## Finding a crystal with a chosen maximum zone-centre phonon frequency without LO shift among crystals of space group Fm-3m

Among 12 crystals of space group Fm-3m, the aim is to find one whose maximum zone-centre phonon frequency without LO shift is 321.14 cm⁻¹, within 30.00 cm⁻¹. Each candidate is calculated in turn with PET-OMat-S using UPET. Already available for all candidates is the mean atomic mass, listed here:

| candidate | mean atomic mass (u) |
|---|---|
| K2WSnO6 | 47.7 |
| SrRu2PbO6 | 59.3 |
| Sr2RuBiO6 | 58.1 |
| Zr3Sn | 98.1 |
| InAu6Sn | 176.9 |
| ZrTaF6 | 48.3 |
| Ba2CoMoO6 | 52.6 |
| AgPt7 | 184.2 |
| Li2NbVO6 | 25.4 |
| VMo3 | 84.7 |
| LaNi2PbS6 | 65.6 |
| Cs2NaMoF6 | 49.9 |

For crystals of space group Fm-3m, earlier results suggest that the maximum zone-centre phonon frequency without LO shift is mostly lower where the mean atomic mass is higher. The choice of candidates follows this trend.

Starting with InAu6Sn, the maximum zone-centre phonon frequency without LO shift comes out at 120.88 cm⁻¹.

That is too low, so a crystal with a lower mean atomic mass comes next: Zr3Sn, whose mean atomic mass is 98.1 u. It gives 175.57 cm⁻¹.

The value falls short of the target. Next is LaNi2PbS6, which has a lower mean atomic mass (65.6 u), and it gives 368.56 cm⁻¹.

A linear estimate places the target at a mean atomic mass of about 73.6 u. The nearest candidate still available is VMo3, with 84.7 u, and its result is 260.44 cm⁻¹.

The search ended without a match. Judging by the results so far and the rule that guided the search, the wanted crystal should have a mean atomic mass between 65.6 u and 84.7 u, but none of the untried candidates falls in that range. The closest result was that of LaNi2PbS6, at 368.56 cm⁻¹.